Which of 9 sheets that contain phosphorus has a band gap of 0.43 eV, within 0.05 eV? You calculate the band gap for one candidate at a time with LDA in GPAW. We start from known values. The next table gives the mean nearest-neighbour distance of each candidate from earlier work.

\begin{tabular}{lrr}
\hline
candidate & form & mean nearest-neighbour distance (Å) \\
\hline
CrPI & turned 180°, P over Cr & 2.447 \\
TaInPCl & single layer & 2.480 \\
TiPI & single layer & 2.530 \\
BP & single layer & 1.836 \\
MnSnP2Se5S & single layer & 2.269 \\
AlP & single layer & 2.250 \\
SrPbPI & parallel, Pb over I & 2.937 \\
GaP & single layer & 2.244 \\
MnSnP2Se6 & single layer & 2.322 \\
\hline
\end{tabular}

Earlier results for sheets that contain phosphorus show that a larger mean nearest-neighbour distance mostly goes with a smaller band gap. We use this to choose the next candidate. The search begins with SrPbPI. The calculation yields a band gap of 0.00 eV. The value is too low. Next is TaInPCl, whose mean nearest-neighbour distance of 2.480 Å is smaller, and the result is 0.00 eV. The result lies below the target. You move to a smaller mean nearest-neighbour distance and pick MnSnP2Se6 (2.322 Å), which yields 0.47 eV. That matches the target of 0.43 eV, and the search ends after three runs.